Among 11 crystals of space group Cm that contain sulfur, I want the one whose formation energy comes to -0.562 eV/atom within 0.030 eV/atom. The formation energy is calculated with r2SCAN+D3(BJ)-ATM in the unnamed plane-wave code, candidate by candidate. For each candidate the mean nearest-neighbour distance is already known from earlier calculations, as follows.

```
candidate,mean nearest-neighbour distance (Å)
Ga4Te2SeS,2.4576
Zn3SeS2,2.3410
Zn3Ga3SbAs2S3,2.3834
Zn3Ga3Sb2AsS3,2.4044
NbReMoS6,2.3993
Ga4Te3S,2.4921
Hg3SeS2,2.5709
TaWS4,2.4211
Ga4TeSe2S,2.4383
CaMg2ZnCd2S6,2.4382
Ga4Se3S,2.4074
```

I go by a trend from earlier results for crystals of space group Cm that contain sulfur: the ones with a larger mean nearest-neighbour distance mostly also have a higher formation energy. I start with NbReMoS6: -1.070 eV/atom. The result is too low. Next is Ga4Te3S, with a mean nearest-neighbour distance of 2.4921 Å, which is larger. It gives -0.485 eV/atom. Taking the last two results as a straight line, the target lies at a mean nearest-neighbour distance near 2.4799 Å, so I calculate Ga4Te2SeS (2.4576 Å) next: -0.560 eV/atom. That is within tolerance: Ga4Te2SeS gives -0.560 eV/atom. Total: three runs.